Take 16 crystals that contain ruthenium. We look for a density of 9.314 g/cm³, with a tolerance of 0.300 g/cm³. We calculate one crystal after another with SevenNet-l3i5 in SevenNet.

For each candidate, the mean atomic mass is already known. Here it is:

\begin{tabular}{lrr}
\hline
candidate & structure & mean atomic mass (u) \\
\hline
TiAlRu2 & P4/mmm & 69.2 \\
Ca2RuO4 & I4/mmm & 35.0 \\
TaRuCN & P6\_3mc & 77.0 \\
Ni5CuRu & P-6m2 & 65.4 \\
GdNiRuSi2 & I-4m2 & 74.6 \\
Co3Ru & R-3m & 69.5 \\
IrRu3 & P6\_3/mmc & 123.9 \\
IrRu & P-3m1 & 146.6 \\
Sc2TaNbRu4 & P4/nmm & 96.0 \\
Ir2RuWO8 & Pmmm & 66.4 \\
Ce2FeRuSi2 & P-4m2 & 82.2 \\
NbRuO4 & Cmmm & 43.0 \\
RuAs & Pnma & 88.0 \\
MgZrZnRu & F-43m & 70.5 \\
RuGe & CsCl type & 86.8 \\
Co3Ru4 & R-3m & 83.0 \\
\hline
\end{tabular}

Among crystals that contain ruthenium, earlier results link the two properties. A higher mean atomic mass mostly comes with a higher density. That guides the next choice. First up is RuGe, which gives 10.319 g/cm³. The value is above the target. Next comes a crystal with a lower mean atomic mass: TaRuCN, at 77.0 u. Its result is 10.679 g/cm³. With TaRuCN, we got further from the target. The rule of thumb did not hold here. The mean atomic mass clearly is not the whole story. Since the result exceeds the target, the search turns to Ni5CuRu, whose mean atomic mass is lower, at 65.4 u. Its result is 9.460 g/cm³. That result falls inside the tolerance. The search ends here with this crystal, after three runs.